### Which of the films that contain boron has the wanted minimum direct gap?

We want to find, among 14 films that contain boron, a crystal with a minimum direct gap of 2.777 eV, allowing 0.080 eV either way. The minimum direct gap is calculated one candidate after another with PBE in the unnamed plane-wave code.

We start from what earlier calculations have already established, namely the mean nearest-neighbour distance of each candidate, given in the table that follows.

| candidate | crystal structure | film | mean nearest-neighbour distance (Å) |
|---|---|---|---|
| AlBPN(11-20) | P3m1 | 7.9 Å | 1.71 |
| AlB2P3(110) | Cmc2_1 | 15.5 Å | 2.03 |
| AlGaInBSb4(010) | Cm | 10.7 Å | 2.50 |
| InBP2(11-20) | P3m1 | 7.3 Å | 2.10 |
| InB3Sb2P2(11-20) | R3m | 9.3 Å | 2.12 |
| InBPN(11-20) | P3m1 | 5.1 Å | 1.75 |
| B7As2P5(110) | – | 11 Å, As at the surface | 1.95 |
| BAsO4(100) | I-4 | 4.6 Å | 1.49 |
| AlGaBAs3(11-20) | P3m1 | 5.8 Å | 2.23 |
| GaBP2(11-20) | P3m1 | 3.5 Å | 1.98 |
| B7P5N2(110) | – | 11 Å, N at the surface | 1.80 |
| BN(11-20) | wurtzite | 3.8 Å | 1.46 |
| In2BSb2P(11-20) | P3m1 | 8.4 Å | 2.43 |
| ScAlB2N4(010) | – | 10 Å, Sc at the surface | 1.68 |

Earlier results for films that contain boron show that mean nearest-neighbour distance and minimum direct gap mostly move in opposite directions, so that a larger mean nearest-neighbour distance tends to go with a smaller value of minimum direct gap. We use this to guide the choice among the candidates. Beginning with B7As2P5(110), we find 1.409 eV. That falls short, so we pick a candidate with a smaller mean nearest-neighbour distance, namely BN(11-20) (1.46 Å), which yields 2.724 eV. This is the crystal we were looking for, and it took two runs to find it.